This page tracks a search: what strain along [11-20] under uniaxial stress brings the Fermi velocity of PtSe2 (CdI2 type) to 3.47 ×10⁵ m/s, to within 0.01 ×10⁵ m/s? The calculations use r2SCAN+D3(BJ) in VASP. We can run the calculations only at 0, +0.5, +1 and +1.5 %.

At 0 %, the first calculation yields 3.43 ×10⁵ m/s.

We begin at the edge of the range and get a value that is too low. This leaves one direction open, so we continue with +0.5 % and obtain 3.47 ×10⁵ m/s.

This meets the target of 3.47 ×10⁵ m/s within the tolerance, which ends the search after two runs.